Determination of the biaxial strain in the (0001) plane at which MgSe (wurtzite) attains a specified lattice thermal conductivity at 300 K

The lattice thermal conductivity at 300 K of MgSe (wurtzite) is to be brought to 15.54 W/(m K), within 0.20 W/(m K), by adjusting the biaxial strain in the (0001) plane. Each run is a PBEsol calculation in VASP. The available runs are limited to the settings -2, -1, 0, +1 and +2 %.

The first calculation, at 0 %, yields 16.89 W/(m K).

Since the result is too high and its trend with the setting is not yet known, a further run follows at -1 %, with 16.08 W/(m K).

Linear estimation from the last two runs suggests -1.7 %. Taking the nearest available setting, -2 %, one obtains 15.15 W/(m K).

The search ends without a setting within the tolerance. Neighbouring settings -2 % and -1 % give results on either side of 15.54 W/(m K). Of these, -2 % is closer, with 15.15 W/(m K). Interpolating linearly places the target at about -1.6 %.

For reference, the runs are set out below in the order in which they were made.

| strain (%) | lattice thermal conductivity at 300 K (W/(m K)) |
|---|---|
| 0 | 16.89 |
| -1 | 16.08 |
| -2 | 15.15 |